The shear strain between [010] and [001] at which Pt4RuMoSi6 (Pm) reaches a target mean nearest-neighbour distance

We look for the shear strain between [010] and [001] that brings the mean nearest-neighbour distance of Pt4RuMoSi6 (Pm) to 2.427 Å within 0.001 Å, using PET-OMat-S in UPET 0.3.1. Only 0, +1.12, +2.25 and +3.38 % are available as settings for the runs.

The first run, at +2.25 %, gives 2.432 Å. The result lies above the target. To find the direction, we run at +3.38 %, which yields 2.427 Å. The result meets the target 2.427 Å within the tolerance, and we stop here after two runs.